The question is which of 10 crystals of space group Pmm2 that contain arsenic has a Young's modulus of 59 GPa, to within 3 GPa. The Young's modulus is calculated for one candidate at a time with UPET 0.3.1 at the PET-OMat-S level.

The mean nearest-neighbour distance of every candidate is already known from previous calculations. The values are as follows.

| candidate | mean nearest-neighbour distance (Å) |
|---|---|
| CaMgAsI | 2.760 |
| CaMgAsBr | 2.706 |
| AlIn5As6 | 2.611 |
| TaGaCd2As4 | 2.520 |
| Al3Ga3Sb4As2 | 2.605 |
| NaScBi2As2 | 2.897 |
| Al4SbAs3 | 2.510 |
| Al5GaAsP5 | 2.390 |
| In2B2SbAs2P | 2.289 |
| AlGaIn2As2P2 | 2.479 |

The choice is guided by earlier results for crystals of space group Pmm2 that contain arsenic, in which the Young's modulus is mostly lower where the mean nearest-neighbour distance is larger. Starting with AlGaIn2As2P2, one obtains a Young's modulus of 86 GPa. Being too high, the result points towards a larger mean nearest-neighbour distance. The choice falls on AlIn5As6 (2.611 Å), which gives 70 GPa. Of the candidates not yet calculated, CaMgAsBr, with a mean nearest-neighbour distance of 2.706 Å, lies nearest to the linear estimate of 2.702 Å. It gives 18 GPa. After three runs, the search ends without a match. The rule that guided it, together with the values obtained, points to a mean nearest-neighbour distance between 2.611 Å and 2.706 Å for a target of 59 GPa, but no candidate left untried lies in that range. Of the crystals computed, AlIn5As6 came closest, with 70 GPa.